## Tuning the band gap of ZnSnS2 (P-6m2) by pressure

The question here is which pressure gives ZnSnS2 (P-6m2) a band gap of 0.922 eV, within 0.020 eV. We calculate the band gap with HSE06@PBE, using GPAW. We first relax all structures with rev-vdW-DF2 and then carry out the calculations on them. We can only run the calculations at 0, 0.5, 1 and 1.5 GPa.

We start at 0 GPa and obtain 1.283 eV.

I start at one end of the range, and the result is too high. This leaves settings on one side only. With 1 GPa, the value becomes 0.928 eV.

This lies within the tolerance of the target, so the search ends after two runs.